The question here is which of 9 crystals of four elements has a minimum direct gap of 4.2 eV, within 0.2 eV. The minimum direct gap is calculated with r2SCAN+D4 in VASP, one candidate at a time. The relaxation of the structures was done separately, with r2SCAN+D3(BJ), before these calculations.

Below, each candidate is listed with its mean atomic mass, which was known beforehand.

```
candidate    structure  mean atomic mass (u)
Li2MgCdF6       P4/mmm                    26
Li2MgZnF6       P4/mmm                    22
Bi3SbTe4S2          Cm                   132
MgGa2SiO6        P-6m2                    29
BiSbTeSe2          R3m                   123
AgBiPCl            R3m                    96
Na4SrTe2F2      P4/mmm                    53
Bi2Sb2Te5Se         Pm                   138
Li2MgHgF6       P4/mmm                    35
```

Earlier results for crystals of four elements show that those with a higher mean atomic mass mostly have a smaller minimum direct gap, so I used that to guide the choice.

First came AgBiPCl. Its minimum direct gap came out at 1.5 eV. Since the result is below the target, I moved to a lower mean atomic mass and took Li2MgHgF6 (35 u), which gave 4.3 eV. Since that is close enough to 4.2 eV, this crystal is the one the search was meant to find, and the search ends after two runs.